Here we search for the biaxial strain in the (001) plane at which the mean nearest-neighbour distance of TaNbO5 (Pm) equals 1.927 Å to within 0.001 Å, using LDA in SIESTA. Calculations are only available at the following settings: 0, +0.8, +1.6 and +2.4 %.

The first run, at 0 %, gives 1.916 Å. With the value too low at this point, the physics helps: stretching a crystal usually moves its atoms apart. Following that, the next setting is +0.8 %, which gave 1.927 Å. This is close enough to the target of 1.927 Å, and the search ends after two runs.